A formation energy of −0.792 eV/atom, within 0.100 eV/atom, is the target of this search among 14 crystals that contain tantalum. For each candidate, the formation energy is obtained from a separate RPA@r2SCAN calculation in VASP. Prior to these calculations, all structures were relaxed with r2SCAN.

Before the search, the mean atomic mass of each candidate is already available, as shown in the following table.

<table>
<tr><th>candidate</th><th>structure</th><th>mean atomic mass (u)</th></tr>
<tr><td>TaCo2Ru</td><td>P4/mmm</td><td>99.97</td></tr>
<tr><td>Ta3VC4</td><td>Pm-3m</td><td>80.23</td></tr>
<tr><td>ZrHf2TaN4</td><td>P3m1</td><td>85.65</td></tr>
<tr><td>LiTaO2</td><td>P6_3/mmc</td><td>54.97</td></tr>
<tr><td>TaNb</td><td>Cmmm</td><td>136.93</td></tr>
<tr><td>TaRuBi</td><td>half-Heusler</td><td>163.67</td></tr>
<tr><td>TaAlRu2</td><td>Heusler</td><td>102.52</td></tr>
<tr><td>Ca2TaAlO6</td><td>Fm-3m</td><td>38.41</td></tr>
<tr><td>TaGe</td><td>zinc blende</td><td>126.79</td></tr>
<tr><td>Ta2O5</td><td>Cmmm</td><td>63.13</td></tr>
<tr><td>TaSi3Ge4</td><td>P-43m</td><td>69.47</td></tr>
<tr><td>TaMo2N3</td><td>R32</td><td>69.15</td></tr>
<tr><td>TaB2</td><td>R-3m</td><td>67.52</td></tr>
<tr><td>Ta2VN3</td><td>R32</td><td>75.81</td></tr>
</table>

For crystals that contain tantalum, it is known from earlier results that a higher mean atomic mass is mostly accompanied by a higher formation energy. This trend is used to select the next candidate.

1. For ZrHf2TaN4, the first candidate, the calculated formation energy is −1.598 eV/atom.
2. This result is below the target, so a crystal with a higher mean atomic mass is taken next: TaAlRu2, whose mean atomic mass is 102.52 u. It gives −0.772 eV/atom.

The target is thereby met within the tolerance, and this crystal is taken as the one looked for.